Calculations at the r2SCAN level in the unnamed code were used to locate the strain along [100] under uniaxial stress at which Ni8W (I4/mmm) attains a volume per atom of 10.901 Å³, to within 0.010 Å³. Runs can be carried out only at -2.4, -1.2, 0, +1.2 and +2.4 %, with no intermediate settings.

At 0 %, the initial run returns 10.930 Å³.

With the current value too high, the choice of the next setting follows from the fact that stretching a crystal usually gives it more volume. Accordingly, -1.2 % is calculated next and yields 10.879 Å³. No available setting reproduces 10.901 Å³ within the tolerance. The results for the neighbouring settings -1.2 % and 0 % enclose the target, and the one for -1.2 %, 10.879 Å³, comes closest. Interpolating linearly between them places the target at about -0.7 %.